Searching crystals of space group P3m1 for a target volume per atom

Which of 9 crystals of space group P3m1 has a volume per atom of 11.06 Å³, within 0.90 Å³? The volume per atom is calculated for one candidate at a time. The calculations use LDA in VASP 6.6.1.

No calculation is needed for the mean atomic mass. It is known for every candidate, as listed.

| candidate | mean atomic mass (u) |
|---|---|
| Mg5CdTe3S3 | 59.41 |
| ZnCdAsCl | 72.04 |
| CdI2 | 122.07 |
| MgCdTe2 | 97.98 |
| Al3CoAu | 67.37 |
| GeBiSb3S7 | 72.61 |
| HfCuN2 | 67.51 |
| ZrMoCN | 53.30 |
| Al3Ga3Sb5N | 76.08 |

Earlier results cover crystals of space group P3m1. In them, the volume per atom is mostly larger where the mean atomic mass is higher. This helps decide which candidate to try. Al3CoAu is calculated first. The result is 14.72 Å³. That is too high. So the next crystal should have a lower mean atomic mass. The choice is Mg5CdTe3S3, with a mean atomic mass of 59.41 u. It gives 26.95 Å³. The result for Mg5CdTe3S3 moved away from the target. This goes against the rule of thumb. So the mean atomic mass is not all that counts. The search goes on. Since the value lies above the target, we choose a lower mean atomic mass and calculate ZrMoCN (53.30 u), which gives 10.73 Å³. The search ends here. This crystal is the one sought.